The search covered 8 crystals with the Heusler structure, and the aim was a minimum optical phonon frequency of 83 cm⁻¹, within 6 cm⁻¹. The minimum optical phonon frequency was obtained for each candidate in turn with r2SCAN in GPAW.

For each candidate, the mean nearest-neighbour distance was available from previous calculations, as the table shows.

```
candidate,mean nearest-neighbour distance (Å)
FeCo2Ge,2.47
Li2CdGe,2.77
MgAlIr2,2.63
Cs2IBr,3.88
Al2CoIr,2.54
LiIn2Rh,2.80
LiCdAg2,2.83
YInAu2,3.01
```

In choosing among the candidates, use was made of earlier results for crystals with the Heusler structure: those with a larger mean nearest-neighbour distance had mostly shown a lower minimum optical phonon frequency. The first crystal calculated was LiIn2Rh. Its minimum optical phonon frequency came out at 137 cm⁻¹. Too high a value led to YInAu2, whose mean nearest-neighbour distance of 3.01 Å was larger. The calculation gave 68 cm⁻¹. A straight line through the two most recent results met the target at a mean nearest-neighbour distance of about 2.96 Å. Since LiCdAg2 came nearest with 2.83 Å, it was taken next and gave 87 cm⁻¹. This crystal matched the target, and the search was complete after three runs.